At which biaxial strain in the (010) plane does Pt8Si7Ge (Pm) have a volume per atom of 15.09 Å³, within 0.01 Å³? To be answered by r2SCAN calculations in VASP. Runs are available only at -2.25, -1.5, -0.75 and 0 %.

Run 1, at 0 %: 15.27 Å³.

The result is too high, and stretching a crystal usually gives it more volume. That points to −0.75 %, which was run next and gives 15.17 Å³.

A line through the last two results gives about −1.35 %. Nearest setting is −1.5 %, result 15.08 Å³.

This is within the tolerance around the target of 15.09 Å³, so the search ends here after three runs.

Run list, in order of execution:

| strain (%) | volume per atom (Å³) |
|---|---|
| 0 | 15.27 |
| −0.75 | 15.17 |
| −1.5 | 15.08 |